Using PBEsol in VASP 6.6.1, we calculate the mean nearest-neighbour distance of 14 crystals that contain lanthanum one by one until a value of 3.03 Å, within 0.04 Å, turns up. The mean atomic mass of each candidate is already known and listed below:

| candidate | mean atomic mass (u) |
|---|---|
| LaY2Sc3O9 (Cm) | 39.71 |
| La3LuO6 (Pm) | 68.77 |
| La4Ga2N5 (C2/m) | 69.56 |
| LaFe2BiO6 (R3) | 55.56 |
| La2C2BrN4Cl (P-1) | 47.32 |
| CaLa2CrO6 (R-3) | 46.59 |
| SrLaTiFeO6 (F-43m) | 42.62 |
| LaFe4P12 (Im-3) | 43.18 |
| LaMgAg2 (Heusler) | 94.74 |
| La3YC (Pm-3m) | 103.53 |
| RbLaS2 (R-3m) | 72.12 |
| LaYCl6 (P-6) | 55.06 |
| Na2La2Ti3O10 (I4/mmm) | 36.91 |
| La2ScRuO6 (P4/mmm) | 51.98 |

Among crystals that contain lanthanum, a higher mean atomic mass has mostly gone with a larger mean nearest-neighbour distance in earlier results, and this guides which candidate we try.

Candidate one: La2ScRuO6. Result: 2.14 Å. Because the result is too low, LaMgAg2 is calculated next. Its mean atomic mass of 94.74 u is higher, and it yields 3.09 Å. The value is above the target. A lower mean atomic mass is therefore sought, and La4Ga2N5 (69.56 u) is calculated next, giving 2.08 Å. The result is below the target, which points to a crystal with a higher mean atomic mass. For RbLaS2, with a mean atomic mass of 72.12 u, the value obtained is 3.00 Å. This is the crystal we were looking for, so the search ends here.